The aim is an energy above the undeformed crystal of 6 meV/atom (tolerance 1 meV/atom) for Ru (hcp), to be reached by varying the uniaxial strain along x. Calculations use r2SCAN in the unnamed plane-wave code. The accessible settings are restricted to +0.5, +1, +1.5, +2, +2.5 and +3 %.

Starting from +2.5 %, the calculation gives 15 meV/atom.

The value obtained so far is too high. It is known that the energy rises as the crystal is deformed further, so the search moves to +2 % and obtains 10 meV/atom.

The result moved toward the target without reaching it. A run further on, at +1.5 %, returns 6 meV/atom.

The search is complete after three runs, since this value matches the target within the tolerance.

Below, the runs appear in the order in which they were made.

```
strain (%)  energy above the undeformed crystal (meV/atom)
2.5                                                     15
2                                                       10
1.5                                                      6
```